Screening crystals of space group Pnma that contain selenium for a target formation energy

There are 12 crystals of space group Pnma that contain selenium to choose from. The aim is a formation energy of -0.166 eV/atom, within 0.020 eV/atom. Candidates are calculated one after the other with PBE+D3(BJ) in VASP. The following table lists the mean nearest-neighbour distance of the candidates. Each value is taken from earlier calculations.

| candidate | mean nearest-neighbour distance (Å) |
|---|---|
| MoTeSe | 2.623 |
| CuSbSe2 | 2.451 |
| ScSbSe3 | 2.687 |
| BiSeBr | 2.863 |
| P2Se3 | 2.329 |
| SbSeI | 2.819 |
| SbAsSe3 | 2.574 |
| GaSbSe3 | 2.470 |
| BiSbSe3 | 2.742 |
| BiSeCl | 2.838 |
| Sb2Se3 | 2.692 |
| Sb2Se2S | 2.634 |

Earlier results for crystals of space group Pnma that contain selenium help here. In them, mean nearest-neighbour distance and formation energy mostly move in opposite directions. The choice of candidate follows from this. The first crystal tried is GaSbSe3. The result is -0.364 eV/atom. The value lies below the target. So the next candidate should have a smaller mean nearest-neighbour distance. We take P2Se3, whose mean nearest-neighbour distance is 2.329 Å. The result is 0.023 eV/atom. By a straight line through the last two results, the target lies near a mean nearest-neighbour distance of 2.398 Å. We take CuSbSe2, whose mean nearest-neighbour distance of 2.451 Å is closest among those left. It gives -0.179 eV/atom. The result lies within the tolerance. So this is the crystal sought.